This entry finds the biaxial strain in the (001) plane at which the volume per atom of GeO2 (C2/c) reaches 15.56 Å³, within 0.02 Å³. Calculations with PBEsol in VASP 6.6.1 supply each value. Runs are possible at -0.5, 0, +0.5 and +1 % only.

The initial setting is 0 %, and the result is 15.70 Å³. The value so far is too high. Since stretching a crystal usually gives it more volume, the search moves to -0.5 %, which gives 15.55 Å³. This result is close enough to 15.56 Å³, and the search ends after two runs. Between the runs, interpolation gives about -0.467 % for exactly 15.56 Å³.